Target: a minimum direct gap of 5.5 eV, within 0.3 eV. Candidates: 14 crystals with the cubic perovskite structure. Method: HSE06@PBE in GPAW 26.7.0, one candidate at a time. The structures used here come from an earlier relaxation with PBE.

The table lists the mean atomic mass of each candidate. These values are already known.

| candidate | mean atomic mass (u) |
|---|---|
| CsSnBr3 | 98.3 |
| YAlO3 | 32.8 |
| SrZrO3 | 45.4 |
| HfGeO3 | 59.8 |
| CaLiF3 | 20.8 |
| CsGeI3 | 117.2 |
| LiMgF3 | 17.6 |
| CsMgF3 | 42.8 |
| NaMgF3 | 20.9 |
| MgAgF3 | 37.8 |
| CsHgF3 | 78.1 |
| KMgF3 | 24.1 |
| RbMgF3 | 33.4 |
| TaAgO3 | 67.4 |

Among crystals with the cubic perovskite structure, a higher mean atomic mass mostly goes with a smaller minimum direct gap. Earlier results show this, and the search uses it. We start with HfGeO3. It gives 3.0 eV. This falls short. The next candidate, RbMgF3, has a lower mean atomic mass of 33.4 u. Its result is 9.3 eV. Linear estimate: a mean atomic mass of about 49.3 u. Nearest remaining candidate: SrZrO3 (45.4 u). Result: 5.5 eV. This is the crystal the search looked for.